**The pressure at which NbVO4 (Cmmm) attains a given lattice parameter b**

The pressure is sought at which NbVO4 (Cmmm) has a lattice parameter b of 6.624 Å, within 0.007 Å, using calculations with PBEsol in VASP. Runs could be performed at 0, 4, 8 and 16 GPa and at no other settings.

The first run, at 0 GPa, gives 6.661 Å. The value so far is too high. Since pressure usually shortens the lattice parameters, the next setting is 8 GPa, which gives 6.586 Å. A linear estimate from the last two runs puts the target near 3.9 GPa. The closest setting available is 4 GPa, which gives 6.621 Å. The search thus ends after three runs, the target of 6.624 Å being met within the tolerance.